Goal: a volume per atom of 10.557 Å³ for LiFeN (P6_3mc), within 0.010 Å³, by adjusting the strain along [0001] under uniaxial stress. All runs use vdW-DF-C09 in SIESTA. The available settings are -1.5, -0.75, 0, +0.75 and +1.5 %. I cannot run the calculation at any other value.

Starting at -0.75 %, I get 10.399 Å³. So far the result has been too low. Stretching a crystal usually gives it more volume, which is why I chose 0 % for the next run. The result was 10.459 Å³. Drawing a straight line through the last two points, I expect the target at about +1.22 %. The run at +1.5 %, the nearest setting, gives 10.597 Å³. A linear estimate from the last two runs puts the target near +1.07 %, so I run at +0.75 %, the closest setting available. It gives 10.532 Å³. Neither +0.75 % nor +1.5 % is close enough, although the target of 10.557 Å³ lies between their results and no setting sits between them. The better of the two is +0.75 % at 10.532 Å³. Drawing a straight line between the two results, I estimate about +1.04 %.